**Determination of the biaxial strain in the (0001) plane required for a target volume per atom in LiAu4 (R-3m)**

Calculations at the PBE level with CP2K were used to find the biaxial strain in the (0001) plane for which the volume per atom of LiAu4 (R-3m) equals 16.98 Å³ to within 0.01 Å³. Runs can be performed only at the settings -1.5, -1, -0.5 and 0 %, and no intermediate values are accessible.

A value of 17.09 Å³ resulted from the initial run at 0 %. The value obtained so far was too high. Since stretching a crystal usually gives it more volume, the search moved to -1 %, which gave 16.98 Å³. The deviation from the target of 16.98 Å³ is smaller than the tolerance, and the search was stopped at this point.